The aim is to find the share of Ga replaced by Al at which GaSb (zinc blende) has a maximum zone-centre vibration frequency of 336.77 cm⁻¹ to within 3.00 cm⁻¹, using PBEsol in VASP 6.6.1. The settings open to us are limited to 0, 25, 50, 75 and 100 %.

Starting at 50 %, we obtain 325.84 cm⁻¹. The value is below the target. With only one point the direction is unclear, so a second run at 0 % was made, giving 216.86 cm⁻¹. Wrong direction: the other side, at 100 %, yields 336.01 cm⁻¹. That falls within the tolerance, which ends the search after three runs.